This part of the work searches over biaxial strain in the (001) plane for CuAu3Sn4 (C2/m) until its strain normal to the plane matches 1.574 % to within 0.300 %, using SevenNet-0 calculations in SevenNet 0.13.0. We can carry out the calculations at -2, -1, +1 and +2 %, and at no other settings.

We started at +1 % and got −1.455 %.
Our current value is too low, and a crystal that is stretched in a plane usually gets thinner across it. That tells us which side to search, so the next setting was −2 %, giving 3.437 %.
A linear estimate from the last two runs points to about −0.9 %. The nearest available setting is −1 %, and it gives 1.716 %.
This is close enough to the target of 1.574 %, and we stop after three runs.